# Finding the share of Cd replaced by Be that gives CdTe (zinc blende) a chosen volume per atom

The task here is to find the share of Cd replaced by Be that brings the volume per atom of CdTe (zinc blende) to 34.549 Å³, with a tolerance of 0.600 Å³. The answer comes from calculations with PBEsol using VASP 6.6.1. Calculations are available only at the following settings: 0, 25, 75 and 100 %.

We start at 75 % and obtain 24.952 Å³.

This is too low, and a single run does not show which way to go. So a second run is made at 25 %. It gives 30.776 Å³.

The change was in the right direction but not large enough. So we move further, to 0 %, which gives 34.210 Å³.

This is within the tolerance of the target, so the search ends here.